Which of 9 crystals of four elements has a maximum zone-centre phonon frequency without LO shift of 768.6 cm⁻¹, within 20.0 cm⁻¹? The maximum zone-centre phonon frequency without LO shift is calculated for one candidate at a time, with PBE in the unnamed code. The following table lists the candidates together with their bulk modulus, taken from earlier calculations.

```
candidate,bulk modulus (GPa)
Al2In2CoAu (R-3m),73.37
Zn6Te2SeS3 (P31m),55.14
CaCdPF (P4/nmm),56.17
Al4SbAsP2 (Pm),67.47
Y2GeSnO7 (Cm),100.73
Al5Sb2As2P (Cm),61.22
GaAuAsCl (I2_12_12_1),29.64
Li2MnCoP2 (P-4m2),77.75
Li4CuAgSb2 (R3m),49.46
```

Earlier results for crystals of four elements show that those with a higher bulk modulus mostly have a higher maximum zone-centre phonon frequency without LO shift. This was used to guide the choice of candidates.

1. The search begins with Li4CuAgSb2, which gives 364.7 cm⁻¹.
2. With the result too low, Y2GeSnO7 is taken next, as its bulk modulus of 100.73 GPa is higher. It gives 842.2 cm⁻¹.
3. The straight line through the two latest results indicates a bulk modulus of about 92.83 GPa. Among those left, Li2MnCoP2, at 77.75 GPa, is nearest. It yields 411.6 cm⁻¹.

The search is concluded without a match. From the results obtained and the rule used to guide the search, the wanted crystal is expected to have a bulk modulus between 77.75 GPa and 100.73 GPa, but none of the untried candidates falls within this interval. The closest value found was that of Y2GeSnO7, 842.2 cm⁻¹.